### Which of the crystals that contain oxygen has the wanted maximum atomic spin moment

We search 8 crystals that contain oxygen for a maximum atomic spin moment of 3.732 μB, allowing 0.100 μB. The candidates are calculated one after another with PBE, using FLEUR MaX-R8.1.

Earlier calculations give the density of states near the Fermi level of each candidate, as listed in the table below.

| candidate | DOS within 0.2 eV of the Fermi level (states/eV per atom) |
|---|---|
| MnO (rock salt) | 0.45 |
| LaTiTeO2 (P4/mmm) | 0.45 |
| TiFeO3 (R-3) | 0.44 |
| Ba2RuSnO6 (P4/mmm) | 0.31 |
| FeRuBi2O6 (R3) | 0.46 |
| LaTiBi2O6 (P3m1) | 0.36 |
| CrO2 (P4_2/mnm) | 0.24 |
| Mn2Ni3O5 (R-3m) | 0.59 |

In crystals that contain oxygen, as earlier results show, the maximum atomic spin moment is mostly larger where the density of states near the Fermi level is higher. This points to which candidate to take.

The first candidate is LaTiTeO2, with a maximum atomic spin moment of 0.101 μB.

To bring the value up, we pick a crystal whose density of states near the Fermi level is higher: Mn2Ni3O5, at 0.59 states/eV per atom. The result is 4.115 μB.

Since the value is too high, we choose FeRuBi2O6, whose density of states near the Fermi level is lower, at 0.46 states/eV per atom. Its result is 3.684 μB.

No further crystals need to be checked, since this one is within the tolerance of the target.